## A search of crystals that contain indium for a target density

This section shows how to search a set of 12 crystals that contain indium for a density of 12.787 g/cm³, within 0.200 g/cm³. The density of each candidate is calculated in turn with PET-OMAD-S in UPET.

For every candidate the mean atomic mass is already known, as listed in the following table.

| candidate | structure | mean atomic mass (u) |
|---|---|---|
| Li2AlInSe4 | I-4 | 58.9 |
| InAu2Bi3 | P4/mmm | 189.3 |
| AlGaIn2P4 | Pm | 56.3 |
| In4As3P | I-42m | 89.4 |
| In4Cu4Se7S | Imm2 | 81.1 |
| ScTaInAs | Pmmn | 103.9 |
| GaInCdTe4 | I-4 | 115.3 |
| Ga3InB2N6 | P3m1 | 35.8 |
| In7SbAs6 | I-4m2 | 98.2 |
| Ga2InSbAs2 | I-4m2 | 87.6 |
| Al2GaIn2P5 | Cm | 50.8 |
| GaInSbAs | Pm | 95.3 |

To choose among the candidates, we can draw on earlier results for crystals that contain indium. In these, crystals with a higher mean atomic mass mostly have a higher density. Our starting candidate is AlGaIn2P4, whose density is found to be 4.120 g/cm³. We are below the target, so we look for a higher mean atomic mass. The choice falls on InAu2Bi3, with 189.3 u, which gives 12.721 g/cm³. This crystal meets the target within the tolerance, which concludes the search.